The question is at which strain along [001] under uniaxial stress the density of TaNbMoSi6 (P2) reaches 7.153 g/cm³, within 0.007 g/cm³. I answered it with PBEsol calculations in VASP. For this one, runs can be done at -1, 0, +1 and +2 % and nowhere in between.

At 0 % the result is 7.103 g/cm³.

The value so far is too low. Since stretching a crystal usually lowers its density, the next setting to try is -1 %, and that gives 7.150 g/cm³. That meets the target within the tolerance, and the search ends here.